# Locating the biaxial strain in the (100) plane at which La2AlFeO6 (C2/m) reached the desired density

Calculations with PET-OMat-S in UPET were made to find at which biaxial strain in the (100) plane the density of La2AlFeO6 (C2/m) would come to 6.377 g/cm³, with a tolerance of 0.010 g/cm³. Calculations could be performed at -2, -1, 0, +1 and +2 %, and at these settings alone.

The search began at 0 %, where the value came out at 6.417 g/cm³. Because stretching a crystal usually lowers its density, and the value up to this point was too high, +2 % was taken as the next setting. It yielded 6.308 g/cm³. A linear estimate from the last two runs placed the target near +0.7 %. The run was made at the nearest available setting, +1 %, and gave 6.384 g/cm³. This result met the target of 6.377 g/cm³ within the tolerance, which ended the search after three runs.